So here's the problem: for ZnTe (zinc blende), what strain along [111] under uniaxial stress gives a mean nearest-neighbour distance of 2.6500 Å, to within 0.0004 Å? We'll work it out with r2SCAN calculations in the unnamed plane-wave code. Runs exist for -1.6, -0.8, 0, +0.8 and +1.6 %. Those are the only settings we can pick from.

We start at −0.8 % and get 2.6376 Å. The value so far is too low. We know that stretching a crystal usually moves its atoms apart, so the next setting should lie on the side that corrects this. That points to 0 %, which gives 2.6473 Å. We moved in the right direction but fell short, so the next run is further on, at +0.8 %, giving 2.6492 Å. That went the right way without reaching the target. Going further, to +1.6 %, gives 2.6512 Å. The search stops with no setting found. The two neighbours +0.8 % and +1.6 % bracket the target, 2.6500 Å, but both results are outside the tolerance. We report +0.8 % as the closest, at 2.6492 Å, and note that a straight line between the two results reaches the target at about +1.12 %.

The runs from the steps above are collected in the table below, in order.

```
strain (%)  mean nearest-neighbour distance (Å)
−0.8                                     2.6376
0                                        2.6473
0.8                                      2.6492
1.6                                      2.6512
```